**Results of the formation energy search over crystals that contain niobium**

Here is the search for a formation energy of -0.2369 eV/atom, within 0.0400 eV/atom, among 12 crystals that contain niobium. Each candidate was calculated in turn with PET-OMat-S in UPET. From calculations done before, the mean nearest-neighbour distance of each candidate is as follows:

| candidate | mean nearest-neighbour distance (Å) |
|---|---|
| Nb5CN4 (I4/m) | 2.180 |
| ZrHfNb4 (F-43m) | 2.936 |
| Nb8Cr (I4/mmm) | 2.786 |
| Ti2TaNbSi8 (C222) | 2.550 |
| Ta2NbVSi2 (P3m1) | 2.534 |
| TaNbMoSi6 (P2) | 2.564 |
| NbMnGe2 (P2_1) | 2.543 |
| NbPdW2Si5 (Cm) | 2.611 |
| Nb3VN4 (Pmm2) | 2.166 |
| TaNbMoSi6 (P222_1) | 2.562 |
| Nb2Cr3Mo (R-3m) | 2.640 |
| Mg2Nb (Fddd) | 2.814 |

The guide here was a trend from earlier results for crystals that contain niobium, in which a larger mean nearest-neighbour distance mostly comes with a higher formation energy.

1. I started with Ti2TaNbSi8, which gave -0.5362 eV/atom.
2. Too low, so I picked Nb2Cr3Mo, whose mean nearest-neighbour distance of 2.640 Å is larger. Its result was 0.0045 eV/atom.
3. A straight line through the last two results puts the target at a mean nearest-neighbour distance of about 2.600 Å. Of the candidates left, NbPdW2Si5 comes nearest (2.611 Å), and it gave -0.2473 eV/atom.

That puts it within the tolerance, so I stopped the search with this crystal.